Out of 14 crystals of four elements, the goal is one with a minimum direct gap of 0.89 eV, within 0.20 eV. Candidates are calculated one after another with LDA in SIESTA.

For each candidate, the mean nearest-neighbour distance is known from earlier work. The table lists them.

```
candidate   structure  mean nearest-neighbour distance (Å)
GeBiSbSe4         R3m                               2.8208
Sr2HfSnO6        C2/m                               2.1296
LiAlNCl           R3m                               2.1224
GaBSbP           P3m1                               2.1433
GaInTeSe        P-6m2                               2.5907
HfGeSn2N4          Cm                               1.9772
Al2Ga5InS8       P3m1                               2.3455
Zn2SiSnO6          R3                               1.8558
LiGeBSe4          I-4                               2.1815
MgAgBO3      P6_3/mmc                               1.6865
CsZn4AsP2      P4/mmm                               2.5576
AlGa2InO6          R3                               1.9254
Ti2SiGeO8       I-4m2                               1.7283
HfTiAs2Br2         Pm                               2.5600
```

A rule of thumb from earlier work on crystals of four elements: where the mean nearest-neighbour distance is larger, the minimum direct gap is mostly smaller. This guides the choice here.

Starting with LiGeBSe4, the result is 2.00 eV.

We are above the target, so I chose HfTiAs2Br2, which has a larger mean nearest-neighbour distance (2.5600 Å). The calculation gives 0.94 eV.

So this crystal is the one, found after two runs.